# Finding the strain along [100] under uniaxial stress that gives W4TeS7 (Cm) the wanted density

We're searching for the strain along [100] under uniaxial stress that gives W4TeS7 (Cm) a density of 8.113 g/cm³, plus or minus 0.008 g/cm³, by running PBE+D3(BJ) in VASP at several settings. The set of possible runs is limited to -1.6, -0.8, 0, +0.8 and +1.6 %.

We start at 0 % and get 8.152 g/cm³. The current value is too high. It is known that stretching a crystal usually lowers its density. Following that, the next setting is +1.6 %, with a result of 8.077 g/cm³. A straight line through the last two results hits the target at roughly +0.83 %. The nearest setting to that is +0.8 %, which gives 8.115 g/cm³. This is close enough to the target of 8.113 g/cm³, and we can stop.